## Locating a required formation energy among crystals of space group R-3m

From a set of 12 crystals of space group R-3m, a crystal with a formation energy of -1.4279 eV/atom, within 0.0800 eV/atom, is to be found. For this, PBE+D3(BJ) calculations in CP2K 2026.2 are carried out on one candidate after another. For each candidate, the mean nearest-neighbour distance has already been calculated. The values are as follows.

```
candidate  mean nearest-neighbour distance (Å)
MgTl2As2                                 2.823
P5Cl2                                    2.441
P5I2                                     2.564
BaCaO2                                   2.261
Ca2Hg3Si                                 3.050
Rb2Sn2O3                                 2.373
InAgS2                                   2.679
Bi2Te3                                   3.117
NaAgCl2                                  2.778
RbIF2                                    2.317
RbKSn2O3                                 2.358
AgBiS2                                   2.771
```

The choice of the next candidate is guided by earlier results for crystals of space group R-3m, in which a larger mean nearest-neighbour distance is mostly accompanied by a higher formation energy.

The first crystal taken up is NaAgCl2, and its formation energy is found to be -1.2431 eV/atom. Since the value exceeds the target, the next candidate should have a smaller mean nearest-neighbour distance. The calculation for InAgS2, whose mean nearest-neighbour distance is 2.679 Å, gives -0.4918 eV/atom. The result for InAgS2 departs from the expected trend and lies further from the target. This indicates that the mean nearest-neighbour distance alone does not govern the outcome. The search proceeds nonetheless. Because the result lies above the target, the choice falls on a crystal with a smaller mean nearest-neighbour distance, namely RbKSn2O3 (2.358 Å). The calculated value is -1.4312 eV/atom. The crystal thus meets the target of -1.4279 eV/atom, and the search concludes.